We looked among 11 crystals that contain arsenic for one whose effective electron mass came to 0.13 mₑ, within 0.02 mₑ, calculating one candidate after another with PBEsol in Quantum ESPRESSO. Previous calculations supplied the starting point, namely the minimum direct gap of each candidate, listed here.

| candidate | minimum direct gap (eV) |
|---|---|
| Zn2SbAsO7 (C2/m) | 1.718 |
| AlAsO4 (I-4) | 4.373 |
| B3SbAsP (Imm2) | 0.472 |
| AlGa2As3 (I-4m2) | 0.821 |
| TaRuAs (half-Heusler) | 0.999 |
| CsZnAs3O6 (R3) | 2.968 |
| Al4As3P (Pmm2) | 1.289 |
| Al3Sb2As (I-4m2) | 0.892 |
| Ga3InAs2P2 (Pmm2) | 0.566 |
| Al3GaSb3As (Cm) | 0.368 |
| ZrRhAs (half-Heusler) | 1.407 |

Among crystals that contain arsenic, a larger minimum direct gap had mostly gone together with a larger effective electron mass in earlier results. The search made use of this.

1. Zn2SbAsO7 was calculated first. Its effective electron mass came to 0.27 mₑ.
2. That was too high, so the next candidate had a smaller minimum direct gap: Al3Sb2As, with 0.892 eV. It gave 0.13 mₑ.

That was close enough to 0.13 mₑ, so this crystal was the one the search had been looking for. It took two runs.